Which of these 11 crystals of three elements has an elastic constant C12 of 55 GPa, within 4 GPa? I calculated the elastic constant C12 one candidate at a time with PBE in VASP 6.6.1.

Earlier calculations give the volume per atom of every candidate, listed below.

| candidate | volume per atom (Å³) |
|---|---|
| HfZnO3 (R3c) | 11.855 |
| MgZnSe2 (P4/mmm) | 20.149 |
| LiMg2Zn (Heusler) | 18.180 |
| Zn4Se3S (Pm-3m) | 18.696 |
| Hf3TiN4 (Pm-3m) | 11.234 |
| MoSiC2 (P-4m2) | 11.868 |
| Lu2CdS4 (spinel) | 24.507 |
| YScN2 (I4_1/amd) | 13.184 |
| SnSO (P2_13) | 16.325 |
| TiWN (P3m1) | 12.279 |
| CsRbBr2 (R-3m) | 46.816 |

Among crystals of three elements, a larger volume per atom has mostly gone with a lower elastic constant C12 in earlier results, so the search uses that as a guide.

First candidate: TiWN. Its elastic constant C12 comes out at 122 GPa.

That's too high, so next is a crystal with a larger volume per atom: Lu2CdS4, at 24.507 Å³. It gives 55 GPa.

This crystal fits the target of 55 GPa. The search ends here.